Our goal is a crystal with a longitudinal speed of sound of 7.183 km/s, allowing 0.100 km/s either way. There are 11 crystals that contain hafnium to choose from, and each calculation, done with SevenNet-l3i5 in SevenNet 0.13.0, covers one of them.

The table below lists the volume per atom of each candidate, known from earlier calculations.

\begin{tabular}{lr}
\hline
candidate & volume per atom (Å³) \\
\hline
ZrHf2SnO8 (Pm) & 12.04 \\
KLaHf2O6 (Pmm2) & 14.14 \\
HfRuSi (half-Heusler) & 18.24 \\
Hf2CO (R-3m) & 12.50 \\
Hf3Nb3Al6C10 (P-3m1) & 11.65 \\
HfPdSi2 (Pmma) & 16.55 \\
HfTiNb2C4 (C2/m) & 11.42 \\
Zr2HfN3 (I4/mmm) & 12.07 \\
ZrHfTiNbO8 (P2) & 13.64 \\
MgHfInC (P-6m2) & 18.21 \\
Hf8AlGa3 (P422) & 19.96 \\
\hline
\end{tabular}

This trend holds for crystals that contain hafnium in earlier results: a larger volume per atom mostly comes with a lower longitudinal speed of sound. It helps us decide which candidate to try. We start with ZrHfTiNbO8, which gives 6.194 km/s. Being below the target, the result points to a smaller volume per atom. For HfTiNb2C4 (volume per atom 11.42 Å³), the calculation gave 7.565 km/s. From the last two results, a straight line points to a volume per atom of about 12.04 Å³. Among those left, ZrHf2SnO8 is closest with 12.04 Å³. The calculation gives 5.240 km/s. A linear estimate from the last two results suggests a volume per atom of roughly 11.52 Å³. We take Hf3Nb3Al6C10, whose volume per atom of 11.65 Å³ is nearest, and get 7.125 km/s. So this crystal is the one we were looking for.